The lattice parameter a of HfN (rock salt) is to be brought to 4.597 Å, within 0.003 Å, by choosing the share of Hf replaced by Zr. The calculations use VASP 6.6.1 with PBE. Calculations can be done at 0, 25, 50, 75 and 100 % and at no other setting.

The first value, obtained at 50 %, is 4.566 Å. The result falls short of the target, and a single run gives no direction. A second run at 0 % yields 4.535 Å. Moving the other way, since the last step led away from the target, the next run at 75 % gives 4.581 Å. Moving in the same direction, since the last step did not go far enough, the next run at 100 % yields 4.596 Å. This is within the tolerance, and the search ends.